A search over the strain along [001] under uniaxial stress for a target transverse strain of BeS (zinc blende)

The aim is to find the strain along [001] under uniaxial stress at which the transverse strain of BeS (zinc blende) equals -0.41 % to within 0.04 %. I use r2SCAN calculations carried out with GPAW 26.7.0. I could only run calculations at -1.5, -0.75, +0.75 and +1.5 %, so the answer is restricted to these settings.

I start at -0.75 % and obtain 0.22 %.

At this point my result was too high. It is known that a crystal that is stretched in one direction usually shrinks across it, so the next setting I chose was +0.75 %, and it yielded -0.21 %.

From a linear estimate based on the last two runs, I expect the target near +1.45 %. I run the closest available setting, +1.5 %, and obtain -0.42 %.

This is close enough to -0.41 % to meet the tolerance, and I stopped there.

All calculations described above appear in the following table, in the order they were made.

```json
[
  {"strain (%)": -0.75, "transverse strain (%)": 0.22},
  {"strain (%)": 0.75, "transverse strain (%)": -0.21},
  {"strain (%)": 1.5, "transverse strain (%)": -0.42}
]
```